## Target band gap for ZrGeO4 (I-4m2): search over the biaxial strain in the (110) plane

We search for the biaxial strain in the (110) plane that brings the band gap of ZrGeO4 (I-4m2) to 4.70 eV ± 0.02 eV. All runs use HSE06@PBE in GPAW. Before these calculations, all structures had been relaxed with r2SCAN. The available settings are -1.5, 0, +1.5 and +3 %. No other settings can be run.

We start at 0 %. The result is 4.62 eV.

This lies below the target. A second setting, -1.5 %, is tried to find the direction. The result is 4.69 eV. The result meets the target of 4.70 eV within the tolerance. The search ends after two runs.